Among 8 crystals that contain scandium, I looked for one with an elastic constant C11 of 232 GPa to within 10 GPa, running PET-OMAD-S in UPET on one candidate after the other. The table lists the mean nearest-neighbour distance for each candidate, as obtained in earlier calculations.

| candidate | structure | mean nearest-neighbour distance (Å) |
|---|---|---|
| Y3Sc2GaN6 | P3m1 | 2.30 |
| Cs2NaScF6 | Fm-3m | 2.28 |
| YSc3InN5 | R3m | 2.27 |
| LaScP | I4/mmm | 2.88 |
| ScSe | rock salt | 2.70 |
| ScAgSn | half-Heusler | 2.78 |
| Sc4GaN5 | I4/mmm | 2.17 |
| ScRh3 | Cu3Au type | 2.74 |

Among crystals that contain scandium, a larger mean nearest-neighbour distance has mostly gone with a lower elastic constant C11 in earlier results, so the next candidate is chosen accordingly.

For YSc3InN5, the first candidate, the result is 365 GPa.

The result is above the target, so I moved to a crystal with a larger mean nearest-neighbour distance, namely ScSe at 2.70 Å. It gives 229 GPa.

That matches the target within the tolerance, so the search stops with this crystal.